### A screen of crystals of three elements by band gap

Calculations with PBE0@PBE, run in GPAW, are made one candidate at a time to find which of 15 crystals of three elements reaches a band gap of 6.1 eV, within 0.2 eV. The structures used here come from an earlier relaxation with PBE.

The table below lists the mean atomic mass of each candidate, which is already known.

| candidate | structure | mean atomic mass (u) |
|---|---|---|
| Cd4Te3Se | P-43m | 113.9 |
| NbAlO4 | C2/m | 30.6 |
| KNbS3 | R3m | 45.6 |
| SiGeO4 | I-4 | 27.5 |
| Ca3MgF8 | Pm-3m | 24.7 |
| KTaO3 | R-3 | 53.6 |
| La4Zr3O12 | R-3 | 53.8 |
| CaBi2O4 | Imma | 74.6 |
| SnSiO4 | Cmmm | 35.1 |
| CsSrBr3 | P1 | 92.0 |
| AlIn2P3 | I-4m2 | 58.3 |
| NaAuO2 | C2/m | 63.0 |
| SiSnC2 | P3m1 | 42.7 |
| SiSn3O8 | C2 | 42.7 |
| ZnSnF6 | Pm | 37.3 |

The choice here is guided by earlier results for crystals of three elements: a higher mean atomic mass mostly comes with a smaller band gap.

The first candidate is SiSn3O8, and its band gap comes out as 4.6 eV.

This is too low, so a crystal with a lower mean atomic mass is tried next: Ca3MgF8, whose mean atomic mass is 24.7 u. It gives 9.4 eV.

A linear estimate based on the last two results points to a mean atomic mass of about 37.1 u, and ZnSnF6, the nearest remaining candidate at 37.3 u, yields 4.7 eV.

A linear estimate from the last two results places the target near a mean atomic mass of 33.5 u. The closest remaining candidate is SnSiO4 (35.1 u), which yields 4.4 eV.

For SnSiO4, the result moved away from the target. This shows that the mean atomic mass is not the whole story. The search goes on from here. To bring the value up, the search moves to a lower mean atomic mass. With 27.5 u, SiGeO4 is chosen, and it gives 7.3 eV.

Next comes NbAlO4, whose mean atomic mass of 30.6 u is closest to the linear estimate of 30.6 u. Its result is 6.2 eV.

The result is close enough to 6.1 eV, so this crystal is the one the search was looking for.